# Mean nearest-neighbour distance of ThP (CsCl type) as a function of share of P replaced by As

The task is to locate the share of P replaced by As for which the mean nearest-neighbour distance of ThP (CsCl type) equals 3.0835 Å, with a tolerance of 0.0030 Å. All runs use PET-MAD-S 1.6 in UPET. Runs can be carried out at 0, 25, 50, 75 and 100 %, and at no other settings.

The first run, at 100 %, gives 3.1507 Å.
Because the opening run at the extreme end of the range already produced a value above the target, the search could move in one direction only. At 75 % the result was 3.1335 Å.
From a straight line through the latest two points, the target is expected at about 2 %. The next run therefore uses 0 %, the closest available setting, and yields 3.0846 Å.
The result is close enough to the target value of 3.0835 Å, so the search ends after three runs.